**Which biaxial strain in the (0001) plane gives Al2SbAs (R3m) the wanted band gap**

The aim is to find the biaxial strain in the (0001) plane at which the band gap of Al2SbAs (R3m) comes to 0.490 eV, within 0.008 eV, using PBE+D3(BJ) calculations in CP2K 2026.2. The accessible settings are limited to -1.5, -0.75, 0, +0.75 and +1.5 %, and no intermediate values can be run.

The search starts at −0.75 %, which gives 0.522 eV. This is too high, and one run does not show which way to go, so a second run is made at 0 %. It gives 0.486 eV. The search is complete, since this value is within the tolerance. For exactly 0.490 eV, interpolation between runs gives about −0.083 %.